The aim of this part of the work was to locate the biaxial strain in the (001) plane for which the band gap of PbSe (rock salt) equals 0.16 eV within a tolerance of 0.01 eV. The calculations were carried out with LDA in FLEUR MaX-R8.1. All calculations were performed on structures that had previously been relaxed with PBEsol. Since runs are possible only at 0, +0.75, +1.5 and +2.25 %, the answer is restricted to these values.

An initial calculation at +0.75 % yields 0.20 eV. Being too high, this result called for a second run to establish the direction of change. At 0 %, we obtain 0.15 eV. This is close enough to the target of 0.16 eV to fall within the tolerance, which ended the search. An interpolation between the calculated points places the exact value of 0.16 eV at approximately +0.150 %.